Let's find a crystal among 11 crystals that contain vanadium whose density of states near the Fermi level is 1.013 states/eV per atom, within 0.020 states/eV per atom. We run SIESTA 5.4.2 with PBEsol on one candidate at a time. The crystal structures were relaxed beforehand with PBE, and these calculations start from those structures. To guide the choice we have the mean atomic mass for all candidates, as listed here.

| candidate | mean atomic mass (u) |
|---|---|
| La2TiVO6 (P4/mmm) | 47.3 |
| VMoP2 (P-6m2) | 52.2 |
| VS (Pnma) | 41.5 |
| VInSi2S2 (P4mm) | 47.7 |
| VMoN2 (P-6m2) | 43.7 |
| VMoAs2 (P-6m2) | 74.2 |
| VNi2 (Immm) | 56.1 |
| Li2ScVO4 (P2/m) | 21.7 |
| TiVO4 (Cmmm) | 27.1 |
| VO2 (P4_2/mnm) | 27.6 |
| V6AlAs (Pm-3) | 50.9 |

To choose the next candidate, we lean on earlier results for crystals that contain vanadium, which show that those with a higher mean atomic mass mostly have a higher density of states near the Fermi level.

Our first choice is VMoP2, and we get 0.786 states/eV per atom. As the result falls short of the target, VNi2, with a higher mean atomic mass of 56.1 u, is calculated next and gives 0.888 states/eV per atom. With the value below the target, VMoAs2 is tried next for its higher mean atomic mass of 74.2 u. The result is 1.019 states/eV per atom. This is the crystal we were looking for, so the search ends here.